Which of 9 films that contain oxygen has an ionisation energy of 8.4 eV, within 0.1 eV? The ionisation energy is calculated with HISS in the unnamed code, one candidate at a time. Geometries: relaxed earlier with HSE06.

Values of band gap for the candidates are known from earlier calculations and are given in the following table.

\begin{tabular}{lrrr}
\hline
candidate & crystal structure & film & band gap (eV) \\
\hline
CaO2(010) & C2/c & 3.5 Å & 5.4 \\
K2Ge2Pb2O7(10-10) & P-3 & 10.0 Å & 4.0 \\
Zn2GaNO2(100) & Cmc2\_1 & 4.8 Å & 3.8 \\
La2MgMnO6(11-20) & R-3 & 5.5 Å & 3.6 \\
BaY2NiO5(100) & Immm & 3.7 Å & 4.1 \\
Sr2SnO4(110) & Cmce & 13.0 Å & 4.8 \\
MgTiO3(11-20) & R3c & 5.1 Å & 5.8 \\
Ca2Ge3O8(110) & C2/m & 15.4 Å & 5.8 \\
GeO2(101) & P4\_12\_12 & 12.3 Å & 6.1 \\
\hline
\end{tabular}

Previous results show that, for films that contain oxygen, the band gaps and ionisation energies mostly rise together: a larger band gap goes with a higher ionisation energy. The choice was made accordingly. Starting with BaY2NiO5(100), an ionisation energy of 5.5 eV is obtained. To raise the value, GeO2(101) is calculated (band gap 6.1 eV, larger): 10.4 eV. From a straight line through the latest two points, a band gap of about 5.3 eV is expected. CaO2(010) (5.4 eV) is calculated next: 6.9 eV. The value falls short of the target. A larger band gap is chosen, that of MgTiO3(11-20) (5.8 eV), giving 8.4 eV. The crystal sought is therefore this one. No further candidates were examined.